**Finding the biaxial strain in the (110) plane that gives GaCuSe2 (I-42d) the volume per atom we want**

The question here is simple: which biaxial strain in the (110) plane gives GaCuSe2 (I-42d) a volume per atom of 22.84 Å³, to within 0.03 Å³? We answer it step by step with HSE06 calculations in the unnamed plane-wave code. We are limited to a fixed set of settings here, namely 0, +0.75, +1.5 and +2.25 %, so no other values can be chosen.

At 0 %, the first run comes out at 22.17 Å³.

So far the value is too low. Since stretching a crystal usually gives it more volume, the next setting to try is +1.5 %, which gives 22.61 Å³.

The last two runs define a straight line, which crosses the target near +2.28 %. The closest setting on offer is +2.25 %. It gives 22.83 Å³.

That falls within the tolerance, and the search is complete.